For Ge8Te3Se4S (Pm), we search for the strain along [010] under uniaxial stress that gives a band gap of 0.58 eV, within 0.01 eV, using LDA as implemented in GPAW 26.7.0. Before these calculations, the crystal structures are relaxed with rev-vdW-DF2. We compute this quantity only at 0, +1.5, +3 and +4.5 %.

We start at 0 % and obtain 0.42 eV.

The search starts at one end of the range, where the value turns out too low. The remaining settings all lie on one side, and the run with +3 % returns 0.58 eV. With this value inside the tolerance around the target of 0.58 eV, the search concludes.